The question here is which of 12 films with (010) faces that contain molybdenum has a density of states near the Fermi level of 0.99 states/eV per atom, to within 0.03 states/eV per atom. I calculated the density of states near the Fermi level of the candidates one after another with PBE, using CP2K 2026.2. Table 1 lists the mean nearest-neighbour distance of each candidate, taken from earlier calculations.

```
candidate       crystal structure                    film  mean nearest-neighbour distance (Å)
TiNb2Mo(010)                    –  9 Å, Ti at the surface                                 2.76
WMo(010)                     Cmmm                   6.7 Å                                 2.69
WMo2(010)                    Fmmm                   9.0 Å                                 2.68
NbMo(010)                       –  9 Å, Mo at the surface                                 2.73
NbMo5(010)                   Cmmm                   6.7 Å                                 2.70
TaNb2Mo(010)                    –  9 Å, Ta at the surface                                 2.78
TiMo(010)                    Cmmm                  11.7 Å                                 2.68
CoMo2S4(010)                 C2/m                   8.0 Å                                 2.28
W3Mo2Si10(010)               Fmmm                   7.9 Å                                 2.55
MoSiGe(010)                  Cmmm                   8.1 Å                                 2.56
WMoSi2Ge2(010)               Amm2                   9.3 Å                                 2.56
WMoO4(010)                   Cmmm                   7.0 Å                                 1.94
```

The choice of candidates was guided by earlier results for films with (010) faces that contain molybdenum, in which a larger mean nearest-neighbour distance was mostly accompanied by a higher density of states near the Fermi level. I started the search with WMo(010), whose density of states near the Fermi level came out as 0.91 states/eV per atom. The value falls short of the target. I therefore chose a candidate with a larger mean nearest-neighbour distance, namely TiNb2Mo(010) (2.76 Å), and obtained 1.41 states/eV per atom. Drawing a straight line through the two most recent points, I expect the target at a mean nearest-neighbour distance of roughly 2.70 Å. I therefore calculated NbMo5(010), whose mean nearest-neighbour distance of 2.70 Å is the closest left, and obtained 0.98 states/eV per atom. This agrees with 0.99 states/eV per atom within the tolerance, so no further candidates needed to be examined.